# Maximum zone-centre phonon frequency without LO shift of CaPd2 (cubic Laves) as a function of pressure

Target: a maximum zone-centre phonon frequency without LO shift of 288 cm⁻¹ for CaPd2 (cubic Laves), within 3 cm⁻¹. Setting varied: pressure. Method: MACE-MPA-0 in MACE 0.3.16. The data set covers 0, 4, 8 and 12 GPa and no other settings.

The first run, at 4 GPa, gives 243 cm⁻¹.

This is below the target, and the direction is not yet known. The next run is at 12 GPa and gives 286 cm⁻¹.

The result is within the tolerance, so no further run is needed.